# The shear modulus of crystals that contain antimony and the choice of a suitable crystal

From 10 crystals that contain antimony, a crystal is to be identified whose shear modulus is 24 GPa, within 2 GPa. The shear modulus is obtained one candidate at a time from SevenNet-0 calculations in SevenNet.

The values of volume per atom from earlier calculations are collected in the following table.

```
candidate           volume per atom (Å³)
ScBiSb2Te4Se2 (Pm)                  32.4
Ga3In3SbAs5 (Pm)                    27.7
Fe2Sb2O7 (C2/m)                     14.6
AlIn4Sb5 (I-4)                      35.3
Ag6SbAsO8 (P23)                     15.6
AlGa2SbAs2 (Imm2)                   25.7
Al5Sb2As3 (Imm2)                    25.9
Na2NbSbO6 (R-3)                     12.2
K2NbSbO6 (P4/mmm)                   13.3
Nb3Sb (Pm-3n)                       18.7
```

Among crystals that contain antimony, the shear modulus has in earlier results mostly fallen as the volume per atom rises, and the search is guided accordingly.

The first crystal calculated is AlIn4Sb5, with a result of 13 GPa. To raise the result, the search moves to a smaller volume per atom: ScBiSb2Te4Se2, with 32.4 Å³, gives 6 GPa. The rule of thumb fails for ScBiSb2Te4Se2, whose result moved away from the target. The volume per atom is thus not decisive on its own, and further candidates are calculated. Since the value is too low, a candidate with a smaller volume per atom is chosen, namely Ga3In3SbAs5 (27.7 Å³). The calculation gives 19 GPa. The last two results, joined by a straight line, point to a volume per atom of about 25.9 Å³. The nearest candidate left is Al5Sb2As3 (25.9 Å³), which gives 24 GPa. The result matches the target of 24 GPa within the tolerance, so this crystal is the one looked for, found after four runs.